# A target maximum gap near the Fermi level among point defects in crystals that contain nitrogen

We now seek, among 12 point defects in crystals that contain nitrogen, a crystal with a maximum gap near the Fermi level of 0.92 eV, allowing 0.10 eV. The maximum gap near the Fermi level is obtained with PBEsol in Quantum ESPRESSO 7.5 for one candidate after another.

Earlier calculations give the distance to the site's neighbours of every candidate. These values are collected in the following table.

\begin{tabular}{lrrr}
\hline
candidate & crystal structure & defect & mean distance to neighbours (Å) \\
\hline
AlIn3N4 & P-43m & Pb-doped, cell of 32 atoms & 2.2238 \\
AlBPN & R3m & Si-doped, cell of 28 atoms & 1.9549 \\
Zr3Ge3N8 & R3 & Hf-doped, cell of 28 atoms & 2.0920 \\
AlGa2N3 & I-4m2 & Ge-doped, cell of 30 atoms & 2.2820 \\
Sc3GaN4 & Pmmm & 12.5\% O & 2.2454 \\
NaNO3 & R-3c & 12.5\% Ge & 1.6952 \\
Li3N & P6/mmm & Cd-doped, cell of 32 atoms & 2.2749 \\
Si2Ge3SnN8 & Imm2 & Bi-doped, cell of 28 atoms & 2.2456 \\
GaAl3N4 & Pm-3m & Mg-doped, cell of 32 atoms & 2.0890 \\
InAlN2 & P3m1 & 5.56\% O, +1\% biaxial strain in the (0001) plane & 2.0941 \\
BN & wurtzite & Ge-doped, cell of 36 atoms & 1.8140 \\
Al5GaN6 & P3m1 & 20\% Si & 1.8528 \\
\hline
\end{tabular}

For point defects in crystals that contain nitrogen, previous results indicate that the distance to the site's neighbours and the maximum gap near the Fermi level tend to move in opposite directions, those with a larger distance to the site's neighbours mostly having a smaller maximum gap near the Fermi level. We use this to pick candidates. Starting with NaNO3 with 12.5% Ge, we find a maximum gap near the Fermi level of 3.01 eV. To bring the value down, we move to a larger distance to the site's neighbours and take Mg-doped GaAl3N4, at 2.0890 Å. The calculation gives 3.22 eV. Against expectation, Mg-doped GaAl3N4 ends up further from the target. The distance to the site's neighbours is a guide, not a law, and the search continues. To bring the value down, we move to a larger distance to the site's neighbours and take Ge-doped AlGa2N3, at 2.2820 Å. The calculation gives 0.97 eV. Its result lies within the tolerance of the target, so this is the crystal sought, found after three runs.